The target is a minimum direct gap of 1.967 eV, with a tolerance of 0.100 eV. The candidates are 11 crystals that contain sulfur. The minimum direct gap comes from HISS calculations in the unnamed code, one crystal at a time. Below is the volume per atom for every candidate. These values were calculated earlier.

```
candidate      structure  volume per atom (Å³)
Al2Ag2SeS3            C2                 22.00
ZnS          zinc blende                 19.57
ZnS            rock salt                 16.18
Cu2ZnSnS4            I-4                 19.95
AlCuS2             I-42d                 18.53
MgAg2SnTe3S           Cc                 30.77
PbS            rock salt                 26.32
CdAg2SnTe3S           Cc                 31.18
ZnS                 P3m1                 19.58
ZnCd3S4             P3m1                 23.67
SnS                 Pnma                 25.25
```

For crystals that contain sulfur, the minimum direct gap mostly falls as the volume per atom rises. Earlier results show this. The choice of the next candidate follows it.

MgAg2SnTe3S is calculated first. It gives 1.231 eV.

The value falls short. Moving to a smaller volume per atom, the next candidate is PbS (26.32 Å³). It gives 0.992 eV.

The result for PbS moved away from the target, against the rule of thumb. The volume per atom is not all that counts. Since the result is below the target, I picked a crystal with a smaller volume per atom, ZnCd3S4 with 23.67 Å³, and got 2.822 eV.

Linear estimate from the last two results: volume per atom of about 24.91 Å³. Nearest remaining candidate: SnS, at 25.25 Å³. Result: 1.968 eV.

This crystal is the one sought. The search ends.